At which pressure does the linear thermal expansion coefficient at 300 K of TiH2 (I4/mmm) come to 3.86 ×10⁻⁶/K, to within 0.07 ×10⁻⁶/K? This is answered here by PBEsol calculations using VASP. Runs are limited to the following settings: 0, 3, 6, 9 and 12 GPa.

The search is begun at 0 GPa, where 5.39 ×10⁻⁶/K is found. The first run was made at an extreme of the available settings, and the value obtained was too high. Only the settings on one side therefore remain, and 3 GPa is taken next. It gives 4.93 ×10⁻⁶/K. The last two runs, joined by a straight line, put the target at roughly 10.0 GPa. The run is made at 9 GPa, the nearest available setting, and gives 4.19 ×10⁻⁶/K. A straight line through the last two runs reaches the target at about 11.7 GPa. The nearest available setting, 12 GPa, gives 3.91 ×10⁻⁶/K. The target of 3.86 ×10⁻⁶/K is thus reached within the tolerance, and the search ends here.